A target longitudinal speed of sound: choosing among crystals of space group Imm2

Which of 11 crystals of space group Imm2 has a longitudinal speed of sound of 5.6 km/s, within 0.2 km/s? We calculate the longitudinal speed of sound for one candidate at a time, with PET-OMat-S in UPET 0.3.1. Here is the mean nearest-neighbour distance of each candidate, as found in earlier calculations.

| candidate | mean nearest-neighbour distance (Å) |
|---|---|
| HfTi2Nb2C2N3 | 2.1872 |
| GaIn4As3P2 | 2.5406 |
| Hg5TeSe3S | 2.7070 |
| SrEuSi3Ge | 2.6234 |
| Al3AsP2 | 2.3978 |
| TaNbSb2 | 2.8055 |
| Al7As2P3N2 | 2.2273 |
| Ga2Se2S | 2.3293 |
| Ga2MoB2 | 2.0396 |
| GaIn4As2P3 | 2.5626 |
| NiPtMo | 2.6473 |

For crystals of space group Imm2, earlier results suggest that the longitudinal speed of sound is mostly lower when the mean nearest-neighbour distance is larger. We let this guide the search.

1. We start with Ga2Se2S. Its longitudinal speed of sound comes out as 3.5 km/s.
2. Too low. We pick a crystal with a smaller mean nearest-neighbour distance, Ga2MoB2 (2.0396 Å), and get 5.6 km/s.

This is the crystal we were looking for.